## The mean nearest-neighbour distance of MgZnO2 (Pm) as a function of biaxial strain in the (010) plane

Our task is to find the biaxial strain in the (010) plane that brings the mean nearest-neighbour distance of MgZnO2 (Pm) to 1.9736 Å, within 0.0007 Å. Each trial is a calculation with rigid-ion Morse, run in LAMMPS 22 Jul 2025. Only a fixed set of settings can be run: -1, 0, +1 and +2 %.

The search begins at +2 %, and this run gives 1.9788 Å. Here the result is too high. Since stretching a crystal usually moves its atoms apart, we can tell where to look rather than guess. The next run uses 0 %, and it yields 1.9686 Å. The last two runs define a straight line. It meets the target at about +1.0 %, so we take the nearest setting, +1 %. The result is 1.9732 Å. We are now within the tolerance, and the search is complete.